Here the question is which crystal among 13 crystals that contain titanium reaches a density of states near the Fermi level of 0.59 states/eV per atom, within 0.03 states/eV per atom. We calculate the density of states near the Fermi level candidate by candidate with PBEsol in VASP. From earlier calculations we know the volume per atom of each candidate, and these values are collected in the table that follows.

\begin{tabular}{lrr}
\hline
candidate & structure & volume per atom (Å³) \\
\hline
TiMoPb2O6 & P4/mmm & 12.3 \\
TiVMnRu & P4mm & 12.8 \\
TiNbAl3Co & Amm2 & 14.6 \\
TiNbMo2 & Cmmm & 15.8 \\
TiMoSi2 & P2\_1/m & 14.2 \\
LaYTi2Se6 & Fm-3m & 23.2 \\
TiVIn3Cu3 & P4mm & 16.0 \\
Ti4CN2 & I4/mmm & 10.8 \\
Ti2CdSi & Pmmm & 16.0 \\
Gd2TiN3 & Immm & 12.8 \\
TiTa2Si2 & P4/mbm & 15.2 \\
TiAl4Cu & I4/mmm & 18.2 \\
HfTiC & Cmmm & 14.4 \\
\hline
\end{tabular}

For crystals that contain titanium, earlier results suggest that a larger volume per atom mostly goes with a higher density of states near the Fermi level. This trend helps us decide which candidate to try next. We begin the search with TiVIn3Cu3, obtaining a density of states near the Fermi level of 0.72 states/eV per atom. Since we are above the target, the next candidate should have a smaller volume per atom. We choose HfTiC, whose volume per atom is 14.4 Å³, and get 0.59 states/eV per atom. With this result the search is over, because this crystal is the one being sought.